The aim is to find the strain along [100] under uniaxial stress at which the transverse strain of Si8Ge7C (Amm2) reaches 0.29 %, within 0.04 %. Calculations with r2SCAN in VASP are used to answer this. Calculations are available only at the settings -2, -1, +1 and +2 %.

Starting at -1 %, the calculation produces 0.18 %.

At this stage the value was too low. It is known that a crystal that is stretched in one direction usually shrinks across it. The search therefore turned to -2 %, and the result was 0.37 %. Between the neighbouring settings -2 % and -1 %, the result passes the target of 0.29 %, but neither setting gives a value within the tolerance. The closest result, 0.37 %, belongs to -2 %. A linear estimate between the two puts the target at about -1.6 %.